**Searching over the biaxial strain in the (001) plane for a wanted density of AlNiCuMo (Pmmm)**

Which biaxial strain in the (001) plane gives AlNiCuMo (Pmmm) a density of 7.89 g/cm³? A result within 0.01 g/cm³ counts as a hit. Runs are made with PET-OMAD-S in UPET. The runs are limited to -1, -0.5, 0, +0.5 and +1 %.

We start at 0 %. The result is 7.94 g/cm³.

So far the result is too high. Since stretching a crystal usually lowers its density, we move to +0.5 %. The result is 7.92 g/cm³.

A linear estimate from the last two runs points to about +1.25 %. We take the nearest setting, +1 %. The result is 7.89 g/cm³.

The result agrees with 7.89 g/cm³ within the tolerance. The search ends after three runs.

The next table collects the runs described so far. They are listed in the order they were made.

```
strain (%)  density (g/cm³)
0                      7.94
0.5                    7.92
1                      7.89
```